**Matching a wanted estimated Vickers hardness among crystals that contain silicon**

The question is which of 14 crystals that contain silicon has an estimated Vickers hardness of 11.0 GPa, within 0.8 GPa. The estimated Vickers hardness is calculated with PBEsol in Quantum ESPRESSO 7.5, for one candidate at a time. For each candidate, the bulk modulus is already known from earlier calculations. The following table gives these values.

| candidate | structure | bulk modulus (GPa) |
|---|---|---|
| Si7Sn | P-4m2 | 84.7 |
| Si5Sn | I-4m2 | 81.6 |
| SiGe | zinc blende | 82.6 |
| SiGe | P-6m2 | 81.6 |
| Si3Ge | R3m | 87.5 |
| SiSn | Imm2 | 56.6 |
| SiSn | R-3m | 53.8 |
| Si5Sn | P3m1 | 79.0 |
| SiGe | Pmma | 81.2 |
| SiC | wurtzite | 221.2 |
| SiSn | wurtzite | 61.7 |
| Al2InSi3C3N3 | P31m | 197.9 |
| SiGe2C | P-4m2 | 111.0 |
| GeSiC2 | P-4m2 | 204.2 |

Earlier work on crystals that contain silicon gives a rule. A higher bulk modulus mostly means a higher estimated Vickers hardness. The search follows this rule.

1. The search starts with GeSiC2. It gives 25.3 GPa.
2. This lies above the target. A crystal with a lower bulk modulus is tried next: Si3Ge, at 87.5 GPa. The result is 9.0 GPa.
3. On a straight line through the last two points, the target lies at a bulk modulus of about 101.8 GPa. SiGe2C, with 111.0 GPa, is nearest among those left. Its result is 11.3 GPa.

The value is close enough to 11.0 GPa. This crystal is therefore the answer.